## The mean nearest-neighbour distance of LaMn2Si2 (I4/mmm) as a function of strain along [110] under uniaxial stress

Calculations with MACE-MPA-0, run in MACE, were set up to find the strain along [110] under uniaxial stress at which the mean nearest-neighbour distance of LaMn2Si2 (I4/mmm) reached 2.560 Å, give or take 0.001 Å. Only a fixed set of settings was available for the simulations: 0, +1.5, +3 and +4.5 %.

The first run, at 0 %, gave 2.550 Å.
With the current value too low, the search drew on a basic fact: stretching a crystal usually moves its atoms apart. Following it, the next run was made at +1.5 % and gave 2.555 Å.
A straight line through the last two runs reached the target at about +3.0 %. The nearest available setting was +3 %, which gave 2.560 Å.
This result fell within the tolerance, so no further runs were needed. In all, the search took three runs.